### Search over uniaxial strain along z for the energy above the undeformed crystal of Si (diamond)

Si (diamond): the uniaxial strain along z that gives an energy above the undeformed crystal of 3.9 meV/atom within 0.5 meV/atom is sought. Each run uses r2SCAN in the unnamed plane-wave code. Only +0.5, +1, +1.5, +2, +2.5 and +3 % are open for calculation.

Starting at +1.5 %: 2.4 meV/atom. As the energy rises as the crystal is deformed further, a value that is too low calls for a step toward +2.5 %. That run gives 6.5 meV/atom. The results at +1.5 % and +2.5 % lie on either side of the target. +2 % gives 4.2 meV/atom. The target is met within tolerance after three runs. No further runs.